# Finding the strain along [0001] under uniaxial stress that gives BeO (wurtzite) a set bulk modulus

Task: find the strain along [0001] under uniaxial stress at which the bulk modulus of BeO (wurtzite) reaches 238.34 GPa within 0.90 GPa, using PBEsol calculations in Quantum ESPRESSO 7.5. Runs can be made at -3.6, -2.4, -1.2 and 0 % only.

The first run, at 0 %, gives 219.97 GPa.

Since the first run, at an end setting, already gave a value that is too low, only one side is left. Next: -1.2 %, giving 226.56 GPa.

The last two runs, joined by a straight line, point to about -3.3 %. At -3.6 %, the closest available, the result is 238.55 GPa.

This lies within the tolerance. Done after three runs.

The table lists every run above in order of execution.

```
strain (%)  bulk modulus (GPa)
0                       219.97
-1.2                    226.56
-3.6                    238.55
```